# The biaxial strain in the (001) plane at which Ti4Ni3PtSi4 (Pm) reaches a target density

The question here is which biaxial strain in the (001) plane gives Ti4Ni3PtSi4 (Pm) a density of 6.7 g/cm³, within 0.1 g/cm³. We calculate the density with r2SCAN, using the unnamed plane-wave code. For this question, the available settings are -2.4, -1.2, 0, +1.2 and +2.4 %, and we cannot compute any values in between.

We begin with a run at -2.4 %, which gives 7.2 g/cm³.

The current value is too high, and stretching a crystal usually lowers its density. The next setting is therefore 0 %. It returns 7.0 g/cm³.

The last two runs suggest, by a straight line, that the target lies at about +3.6 %. We therefore run at +2.4 %, the closest available choice, and get 6.7 g/cm³.

The search stops here, with three runs in total, because this value matches 6.7 g/cm³ closely enough.